Picking one of the crystals that contain zirconium by its effective electron mass

Our question: which of 10 crystals that contain zirconium has an effective electron mass of 0.69 mₑ, within 0.02 mₑ? We calculate the effective electron mass for one candidate at a time, with LDA in Quantum ESPRESSO 7.5.

We already know the minimum direct gap of every candidate from earlier calculations. Here they are.

| candidate | structure | minimum direct gap (eV) |
|---|---|---|
| BaZrO3 | cubic perovskite | 3.348 |
| La2Zr3Ag2O10 | I4/mmm | 1.861 |
| ZrGe2SnO6 | P4/mmm | 1.681 |
| Ba2ZrPbO6 | I4/m | 2.443 |
| ZrGeO4 | P-4m2 | 1.187 |
| Zr2HfO6 | Immm | 3.601 |
| BaSrZrTiO6 | Pmmm | 2.429 |
| BaSrZrPbO6 | Pmmm | 2.240 |
| BaZr2PbO6 | Pm | 3.452 |
| SrCaZr2O6 | Imm2 | 3.715 |

We can use a trend seen in crystals that contain zirconium. Those with a larger minimum direct gap mostly have a larger effective electron mass.

First up: BaZrO3. We get an effective electron mass of 0.47 mₑ.

Since the value is too low, a crystal with a larger minimum direct gap is chosen next. This is SrCaZr2O6, with 3.715 eV, and it gives 0.70 mₑ.

That is our crystal. In total we made two runs.